Among 12 crystals that contain sulfur, we look for one whose elastic constant C33 equals 31 GPa to within 4 GPa. The elastic constant C33 is calculated with PET-OMAD-S in UPET 0.3.1, one candidate after another. The table below gives the volume per atom of every candidate, taken from earlier calculations.

```
candidate,structure,volume per atom (Å³)
CsKS,P4/nmm,34.6
InAg6AuS4,R-3,19.4
Zn4CdS5,I-4m2,20.2
MgHg2SeS2,I-4m2,25.4
CsKS2,P-62m,34.2
AuBiS2,P3m1,26.2
ZnPb3Se2S2,I4/mmm,24.9
SnPbS4,I-4,27.5
Ge3SnSe2S6,R-3m,20.5
CdHg2S3,I-4m2,25.1
Pt2PbTeS2,P-4m2,23.9
Zr2Ge2SeS,P4mm,18.0
```

Among crystals that contain sulfur, a larger volume per atom has mostly gone together with a lower elastic constant C33 in earlier results. We use this trend to decide which candidate to try next.

1. The first candidate is InAg6AuS4, and the calculation gives an elastic constant C33 of 99 GPa.
2. As the last result is too high, we pick SnPbS4, whose volume per atom of 27.5 Å³ is larger, and find 33 GPa.

This crystal thus meets the target of 31 GPa within the tolerance, and the search is complete after two runs.